Reaching a set density in ZrHf3O8 (Cmmm) by changing the pressure

For ZrHf3O8 (Cmmm), which pressure brings the density to 9.850 g/cm³, within 0.030 g/cm³? We calculate it with optB88-vdW, using CP2K. The available runs are at 0, 5, 10 and 15 GPa only.

Starting from 10 GPa, we obtain 10.041 g/cm³.

The value so far is too high. Since pressure raises the density, the next setting to try is 0 GPa, and it gives 9.686 g/cm³.

A straight line through the last two runs reaches the target at about 4.6 GPa. The nearest available setting is 5 GPa, and it gives 9.868 g/cm³.

The result matches 9.850 g/cm³ within the tolerance, which ends the search after three runs.

Laid out in one table, in the order they were done, the runs look like this:

| pressure (GPa) | density (g/cm³) |
|---|---|
| 10 | 10.041 |
| 0 | 9.686 |
| 5 | 9.868 |